A search among films that contain phosphorus for a chosen ionisation energy

To find a crystal among 14 films that contain phosphorus with an ionisation energy of 5.673 eV, within 0.070 eV, the candidates were calculated one by one with PBE, using the unnamed plane-wave code.

For each candidate, the mean nearest-neighbour distance from earlier calculations is collected in the table below.

```
candidate	crystal structure	film	mean nearest-neighbour distance (Å)
MgSiP2(110)	I-42d	16.2 Å	2.3134
Li5Zn7In2P7(110)	–	14 Å, In at the surface	2.4917
Li5Zn7Ag2P7(110)	–	14 Å, Ag at the surface	2.4685
Ba3P4(010)	Fdd2	4.6 Å	2.6348
AlGa2In3As3P3(10-10)	P31m	12.3 Å	2.4616
AlB2P3(110)	Cmc2_1	5.2 Å	1.9929
AuPS4(100)	I-4	16.4 Å	2.1218
AlGaIn2P4(010)	Cm	10.1 Å	2.4174
GaAlP2(11-20)	P3m1	7.8 Å	2.3403
GaIn4P5(11-20)	R3m	4.2 Å	2.4539
Al3In3Sb2AsP3(10-10)	P31m	12.6 Å	2.5059
NaSnP(11-20)	P6_3mc	5.9 Å	2.6521
BeCdSn2P4(100)	I-4	14.2 Å	2.3278
Ga2InAs2P(11-20)	P3m1	6.2 Å	2.4652
```

Earlier results for films that contain phosphorus showed that those with a larger mean nearest-neighbour distance mostly had a lower ionisation energy, and this guided the choice of candidates.

The calculation for AlGa2In3As3P3(10-10), the first candidate, gave 4.955 eV.

Since the result was too low, the next candidate was chosen with a smaller mean nearest-neighbour distance. This was MgSiP2(110) (2.3134 Å), which gave 5.445 eV.

To bring the value up, the search moved to a smaller mean nearest-neighbour distance: AuPS4(100), with 2.1218 Å, gave 5.683 eV.

The search therefore ended with this crystal, which came within the tolerance of the target.